Target shear modulus 50 GPa, tolerance 1 GPa, among 12 crystals that contain tungsten. Calculations one candidate at a time, PBE+D3(BJ) in GPAW 26.7.0.

Candidates and their formation energy from prior calculations:

```
candidate          formation energy (eV/atom)
Cu2WSe2S2 (P2)                         −0.335
WTeSe (P-6m2)                          −0.296
WMoSe3S (Cm)                           −0.716
Au2WS4 (P-42m)                         −0.216
WS2 (P6_3/mmc)                         −0.965
WMoS4 (P-6m2)                          −0.992
WSe2 (P6_3/mmc)                        −0.562
WMo3S8 (P-6m2)                         −1.005
Cu2WSe2S2 (Fmm2)                       −0.347
WMoO4 (Cm)                             −1.902
W3MoTe2Se6 (Pmm2)                      −0.460
WSeS (P-6m2)                           −0.752
```

Among crystals that contain tungsten, those with a higher formation energy have mostly had a lower shear modulus in earlier results. The choice follows this trend.

1. The first candidate, WSeS, gives 48 GPa.
2. A lower formation energy should raise the result. Candidate WS2 (−0.965 eV/atom) gives 50 GPa.

That matches the target within tolerance. The search ends with this crystal.